At which pressure does the mean nearest-neighbour distance of AlBN2 (P3m1) reach 1.6146 Å, within 0.0010 Å? AM05 calculations in VASP answer this. The set of possible settings consists of 0, 4, 8 and 16 GPa and nothing in between.

We start at 4 GPa and obtain 1.6338 Å.

We know that pressure usually brings the atoms closer together. With the current value too high, this points to 16 GPa, which yields 1.6147 Å. The result meets the target 1.6146 Å within the tolerance, and we stop here after two runs.